# Among films that contain hafnium, a crystal with the wanted minimum direct gap

We search 13 films that contain hafnium for a minimum direct gap of 3.01 eV, within 0.10 eV, and calculate the minimum direct gap for one candidate at a time with PBEsol in GPAW.

The following table shows the mean nearest-neighbour distance of the candidates, which earlier calculations provide.

```
candidate          crystal structure    film  mean nearest-neighbour distance (Å)
Cs2HfCl6(111)                  Fm-3m   5.9 Å                                 2.69
HfGeO4(001)                     P2/c   7.4 Å                                 1.92
BaHfTe3(100)                    Pnma  12.0 Å                                 2.91
HfSiC2(11-20)                    R3m   9.9 Å                                 1.93
HfSnS4(110)                     Imma   5.1 Å                                 2.40
Hf2NiPtGe2(11-20)                R3m   4.2 Å                                 2.45
HfTiO4(010)                 P2_12_12   5.1 Å                                 1.86
HfSiO4(110)                 I4_1/amd   4.7 Å                                 1.74
HfO2(010)                     P2_1/c   5.2 Å                                 1.98
Rb2CaHfSe4(010)                 C2/m  10.1 Å                                 2.80
HfSO(001)                      P2_13   8.5 Å                                 2.15
HfSnS3(010)                     Pnma   7.4 Å                                 2.42
Cs2HfS3(010)                  P2_1/m   5.8 Å                                 2.70
```

To choose the next candidate, I rely on earlier results for films that contain hafnium: those with a larger mean nearest-neighbour distance mostly have a smaller minimum direct gap.

For the first candidate, BaHfTe3(100), we obtain 0.61 eV.

Because the result is too low, we move to a smaller mean nearest-neighbour distance and choose HfSO(001) (2.15 Å). Its result is 2.39 eV.

A straight line through the last two results places the target at a mean nearest-neighbour distance of about 1.89 Å. Of the remaining candidates, HfTiO4(010) comes closest (1.86 Å), and it gives 3.01 eV.

This matches 3.01 eV within the tolerance, so the search ends here after three runs.